**Formation energy among crystals of space group R-3c**

Task: pick out, from 11 crystals of space group R-3c, one with a formation energy of −1.1643 eV/atom (within 0.1000 eV/atom). The formation energy comes from WC runs in SIESTA 5.4.2, one crystal per run.

We start from known values. Earlier calculations give the volume per atom listed here for each candidate.

| candidate | volume per atom (Å³) |
|---|---|
| Al2S3 | 17.40 |
| Al2O3 | 8.63 |
| Ga2O3 | 9.88 |
| Li2I3 | 29.17 |
| CuAg2Sn3 | 21.43 |
| Ni2CuSn3 | 17.23 |
| CuAu2Sn3 | 21.49 |
| ScAlO3 | 9.47 |
| In2O3 | 13.05 |
| LaTiO3 | 12.07 |
| Ag2F3 | 15.28 |

We use a rule from earlier results for crystals of space group R-3c. A larger volume per atom usually comes with a higher formation energy. This guides the choice. We begin with LaTiO3. It gives −3.4487 eV/atom. A larger volume per atom should bring the value up. So we try CuAg2Sn3, at 21.43 Å³. The result is 0.0567 eV/atom. Drawing a straight line through the last two results suggests a volume per atom of about 18.17 Å³. Next is Al2S3, which comes nearest with 17.40 Å³. It returns −1.1914 eV/atom. That matches −1.1643 eV/atom. The search ends after three runs.